## A search among crystals of space group R-3c for a chosen band gap

Among 13 crystals of space group R-3c, we look for a band gap of 4.007 eV, within 0.200 eV. Calculations with HSE06 in VASP 6.6.1 test the candidates one after another. Before these calculations, the crystal structures had been relaxed with another method, r2SCAN.

The mean atomic mass of each candidate is already known:

```json
[
  {"candidate": "LaMnO3", "mean atomic mass (u)": 48.4},
  {"candidate": "CrBO3", "mean atomic mass (u)": 22.2},
  {"candidate": "NiBiO3", "mean atomic mass (u)": 63.1},
  {"candidate": "ScNiO3", "mean atomic mass (u)": 30.3},
  {"candidate": "Ga2O3", "mean atomic mass (u)": 37.5},
  {"candidate": "AlBO3", "mean atomic mass (u)": 17.2},
  {"candidate": "In2O3", "mean atomic mass (u)": 55.5},
  {"candidate": "FeBO3", "mean atomic mass (u)": 22.9},
  {"candidate": "TeS3", "mean atomic mass (u)": 55.9},
  {"candidate": "ScBiO3", "mean atomic mass (u)": 60.4},
  {"candidate": "TiBiO3", "mean atomic mass (u)": 61.0},
  {"candidate": "Fe2O3", "mean atomic mass (u)": 31.9},
  {"candidate": "WO3", "mean atomic mass (u)": 58.0}
]
```

The choice is guided by earlier results. In crystals of space group R-3c, a higher mean atomic mass mostly comes with a smaller band gap.

We start with FeBO3. The result is 3.548 eV. Too low. We move to a lower mean atomic mass and pick AlBO3 (17.2 u). The result is 7.935 eV. A straight line through the last two results puts the target at a mean atomic mass of about 22.3 u. Of those left, CrBO3 comes nearest, at 22.2 u. It gives 4.104 eV. The search ends with CrBO3. Its value of 4.104 eV lies within the tolerance. Total: three runs.